The task is to find which of 15 crystals of four elements has a formation energy of -3.2540 eV/atom, within 0.1000 eV/atom. The formation energy is calculated for one candidate at a time with r2SCAN in VASP. Values of volume per atom for each candidate, from earlier calculations, are listed below.

\begin{tabular}{lrr}
\hline
candidate & structure & volume per atom (Å³) \\
\hline
AlGaInP3 & P3m1 & 22.079 \\
ScGa2In3N6 & C2 & 11.459 \\
Ga8Sb2As3P3 & Pm & 23.196 \\
Zn2SiGeSb4 & Pc & 28.030 \\
Sc3Al3Ga2P8 & Cmm2 & 22.488 \\
Al2GaAs2P & P3m1 & 22.002 \\
InBAsP & Pmn2\_1 & 18.951 \\
AlGaTl4Sb6 & Pm & 34.459 \\
TaCu3Se2S2 & Cmm2 & 21.742 \\
CuSbTeSe & R3m & 26.627 \\
Al4CoPtRu2 & Cmmm & 13.085 \\
Na2NbBiO6 & Fm-3m & 13.081 \\
Sr2LaHfO6 & Fm-3m & 16.249 \\
ScTa2AlO8 & P1 & 10.451 \\
LaTi2AlO6 & Pmn2\_1 & 11.331 \\
\hline
\end{tabular}

The selection uses a trend from earlier results for crystals of four elements: where the volume per atom is larger, the formation energy is mostly higher.

Starting with Sc3Al3Ga2P8, the result is -0.7829 eV/atom. The result exceeds the target. The next candidate has a smaller volume per atom: ScTa2AlO8 (10.451 Å³), which gives -3.3180 eV/atom. This is the required crystal. The search is complete after two runs.